Picking a crystal by its formation energy among crystals that contain gallium

The task: find, among 16 crystals that contain gallium, a crystal whose formation energy is -0.5952 eV/atom within 0.0600 eV/atom. We run PW91 in GPAW 26.7.0, one candidate at a time. Earlier calculations provide the mean nearest-neighbour distance for every candidate, listed in the following table.

| candidate | mean nearest-neighbour distance (Å) |
|---|---|
| TaGa (P4/mmm) | 2.85 |
| GaInO3 (R3c) | 2.02 |
| Ga2CdO4 (spinel) | 2.06 |
| Al2GaP3 (Imm2) | 2.38 |
| AlGaInP3 (Imm2) | 2.42 |
| Ga2InP3 (P3m1) | 2.42 |
| GaIn3BiAs3 (Amm2) | 2.67 |
| AlGaS3 (Cm) | 2.32 |
| Al2Ga4As5P (Cm) | 2.46 |
| Y2AlGaO6 (R-3) | 1.98 |
| GaSe (NiAs type) | 2.78 |
| Lu2Ga8Co (P4/mmm) | 2.74 |
| Ga3As2P (I-4m2) | 2.45 |
| Ga2Mo (P6_3/mmc) | 2.55 |
| GaAlN2 (P3m1) | 1.93 |
| GaAl3As4 (P-43m) | 2.48 |

For crystals that contain gallium, earlier results point to a pattern: when the mean nearest-neighbour distance is larger, the formation energy is mostly higher as well. We choose candidates with that in mind.

We start with GaAlN2: -0.9176 eV/atom. Too low. We move to a larger mean nearest-neighbour distance and take Ga2CdO4, with 2.06 Å, which gives -1.6740 eV/atom. Ga2CdO4 went the wrong way despite its mean nearest-neighbour distance. So mean nearest-neighbour distance alone does not decide it, and the search goes on. Since that is too low, we choose Al2Ga4As5P, with a larger mean nearest-neighbour distance of 2.46 Å, and obtain -0.4221 eV/atom. Too high, which points to a smaller mean nearest-neighbour distance. Al2GaP3, at 2.38 Å, gives -0.5953 eV/atom. This is the crystal we were after, found after four runs.